**Finding the biaxial strain in the (0001) plane that gives La2O3 (P-3m1) a chosen volume per atom**

Here the biaxial strain in the (0001) plane serves as the setting to be tuned. The goal is a volume per atom of 16.595 Å³ for La2O3 (P-3m1), within 0.009 Å³, as calculated with PBE+D3(BJ) in CP2K 2026.2. Each calculation must use one of the settings -0.5, 0, +0.5 and +1 %. Settings outside this list are not available.

At 0 %, the result is 16.476 Å³. The last result was too low. The correction follows from the fact that stretching a crystal usually gives it more volume. The next run was made at +0.5 %. This gave 16.539 Å³. Following a straight line through the two latest results, the target should lie near +0.94 %. The run is made at +1 % and yields 16.601 Å³. With this result, the target of 16.595 Å³ is met within the tolerance. The search is complete.